From 12 crystals of space group P4/nmm, a crystal with an elastic constant C13 of 39 GPa, within 3 GPa, was sought. Each candidate was calculated individually with MACE-MPA-0 in MACE 0.3.16. Earlier calculations had given the mean nearest-neighbour distance of every candidate. These values are collected in the following table.

```
candidate  mean nearest-neighbour distance (Å)
BaMgAsCl                                  2.70
LaFePS                                    2.55
SmAuSi                                    2.84
CrMoN                                     2.02
NaLaSO                                    2.56
ZrSiSe                                    2.71
ZrSiS                                     2.62
LaCoPS                                    2.56
ZrSiO                                     2.29
SrTiN2                                    2.10
LiGdSO                                    2.35
LaYH2O2                                   2.33
```

Earlier results for crystals of space group P4/nmm had shown a tendency for those with a larger mean nearest-neighbour distance to have a lower elastic constant C13, and the search made use of this.

1. The first candidate was BaMgAsCl, for which the elastic constant C13 came out as 21 GPa.
2. As the last result was too low, the search moved to a smaller mean nearest-neighbour distance and took NaLaSO (2.56 Å), giving 37 GPa.

With this result, the crystal that was looked for had been found.